# Strain normal to the plane of RuWO5 (Amm2) as a function of biaxial strain in the (100) plane

At which biaxial strain in the (100) plane does the strain normal to the plane of RuWO5 (Amm2) come to -0.09 %, within 0.02 %? I used PBEsol calculations in the unnamed code to find out. My runs can be set up at -1.5, -0.75, +0.75 and +1.5 % and nowhere else.

My first run was at +1.5 %, and the result is -0.16 %.

So far the value is too low. Since a crystal that is stretched in a plane usually gets thinner across it, I moved to -0.75 %, which gives 0.09 %.

A straight line through the two latest runs points to about +0.87 %. The nearest available setting is +0.75 %, where I obtained -0.08 %.

This is within the tolerance, so I ended the search here.